I wanted to find the biaxial strain in the (0001) plane at which the mean nearest-neighbour distance of SiC (P6_3mc) reaches 1.8800 Å, within 0.0004 Å, using LDA calculations in CP2K 2026.2. In this setup, runs are possible only at 0, +1.5, +3 and +4.5 %.

I started at +1.5 % and obtained 1.8792 Å.

The value so far is too low. Since stretching a crystal usually moves its atoms apart, I moved to +4.5 %, which gave 1.8827 Å.

I chose +3 %, which lies between +1.5 % and +4.5 %, because the target falls between their results. It gave 1.8814 Å.

I found no setting that gives 1.8800 Å within the tolerance. The settings +1.5 % and +3 % are adjacent, and their results lie on either side of the target without reaching it. Of the two, +1.5 % comes closest with 1.8792 Å. Interpolating linearly, the target would be reached at about +2.0 %.